For AlTlSe2 (I4/mcm), the biaxial strain in the (100) plane giving a minimum direct gap of 1.241 eV, with a tolerance of 0.006 eV, was searched for. The calculations were carried out at the G0W0@PBE level using VASP. The crystal structures had been relaxed beforehand with PBEsol. No runs can be carried out except at 0, +0.75, +1.5 and +2.25 %.

The first run, at +0.75 %, gave 1.150 eV.

With the value below the target and only one run available, a second point was required. At +2.25 %, 1.238 eV was obtained. This lies within the tolerance, and the search is ended.